**Dependence of the density of AlGaInN3 (P3m1) on biaxial strain in the (0001) plane**

This section determines the biaxial strain in the (0001) plane at which the density of AlGaInN3 (P3m1) equals 5.60 g/cm³ to within 0.01 g/cm³, using PET-MAD-S 1.6+D3(BJ) calculations in UPET. Only the settings -1.5, -0.75, 0, +0.75 and +1.5 % are accessible to the calculations.

The search begins at 0 %, where the value is 5.72 g/cm³. The current value is too high. It is known that stretching a crystal usually lowers its density. The search therefore moves to +1.5 %, which yields 5.60 g/cm³. This value meets the target of 5.60 g/cm³ within the tolerance, and no further run is needed.